At which biaxial strain in the (001) plane does the in-plane stress of Cd6TeSe2S3 (Cm) reach -0.593 GPa, within 0.060 GPa? Calculations with PBE in the unnamed plane-wave code are used to answer this question. Calculations are available only at the following settings: -1, -0.5, +0.5 and +1 %.

At -0.5 %, the starting point, the calculation returns -0.310 GPa. It is well established that more stretching needs more tensile stress. As the current result was too high, the setting -1 % was the sensible next choice, and it returned -0.627 GPa. The result falls within the tolerance, which concludes the search.